I want the thickness of a film with (010) faces at which the work function of TiMoP2 (Imm2) reaches 4.620 eV, within 0.010 eV. I calculate it with PBEsol in VASP. I have no settings other than 4.9, 6.6, 8.2 and 9.8 Å to work with.

I begin with 9.8 Å and get 4.663 eV.

Since the first run sat at an extreme setting and gave too high a value, only one direction is left to search. The next run used 6.6 Å. It gave 4.463 eV.

Bracketed by 6.6 Å and 9.8 Å. I try 8.2 Å, which lies between, and get 4.626 eV.

This result is within the tolerance, so no further runs are needed.